Candidates for a target bulk modulus among crystals that contain silver

The search covers 12 crystals that contain silver. Target: a bulk modulus of 109.21 GPa, tolerance 4.00 GPa. Each candidate is calculated separately with PBEsol in VASP 6.6.1.

Formation energy for each candidate, from earlier calculations:

<table>
<tr><th>candidate</th><th>structure</th><th>formation energy (eV/atom)</th></tr>
<tr><td>Cu5Ag</td><td>P4/mmm</td><td>0.051</td></tr>
<tr><td>Li2CdAg</td><td>F-43m</td><td>-0.233</td></tr>
<tr><td>Li2AgCl3</td><td>Immm</td><td>-1.372</td></tr>
<tr><td>CuAgCl2</td><td>P4/mmm</td><td>-0.284</td></tr>
<tr><td>Co2AgIr</td><td>Pmmm</td><td>0.275</td></tr>
<tr><td>CaMgInAgSe4</td><td>I-4</td><td>-0.904</td></tr>
<tr><td>AlAg</td><td>P4/nmm</td><td>-0.097</td></tr>
<tr><td>Mg2CdAg</td><td>Heusler</td><td>-0.177</td></tr>
<tr><td>CoAg</td><td>NiAs type</td><td>0.457</td></tr>
<tr><td>AgPdSn2</td><td>P-3m1</td><td>-0.287</td></tr>
<tr><td>AgBr</td><td>rock salt</td><td>-0.383</td></tr>
<tr><td>GaAgHg2SeS3</td><td>Cm</td><td>-0.332</td></tr>
</table>

Within crystals that contain silver, earlier results link a higher formation energy to a higher bulk modulus in most cases. The selection relies on this.

The search starts with AgBr, which gives 52.50 GPa. The last value is too low. Moving to a higher formation energy, the next candidate is Co2AgIr, with 0.275 eV/atom. It gives 181.94 GPa. From a straight line through the two latest results, the target corresponds to a formation energy of about -0.095 eV/atom. The next candidate is AlAg, at -0.097 eV/atom, with a result of 102.44 GPa. To raise the value, a crystal with a higher formation energy is taken: Cu5Ag, at 0.051 eV/atom. Its result is 154.32 GPa. The formation energy window set by the results and the search rule, -0.097 eV/atom to 0.051 eV/atom, contains no untried candidate, so the search ends without a match. The closest result was for AlAg, which gave 102.44 GPa.